Here the task is to tune the biaxial strain in the (0001) plane until the band gap of AlInO3 (R3m) is 2.30 eV, within 0.01 eV. The runs are done with rev-vdW-DF2 in VASP 6.6.1. The available runs cover -1.5, -1, -0.5 and 0 %, and no other settings.

Our first run is at 0 %. The result is 2.14 eV. Our first run sat at the end of the range of settings, and its value came out too low. Only settings on one side remain, so we try -1 % next, which gives 2.25 eV. Fitting a straight line through the last two runs gives about -1.45 % for the target. The next run is therefore at -1.5 %, the nearest available setting, and gives 2.30 eV. The result is within the tolerance, and the search is finished after three runs.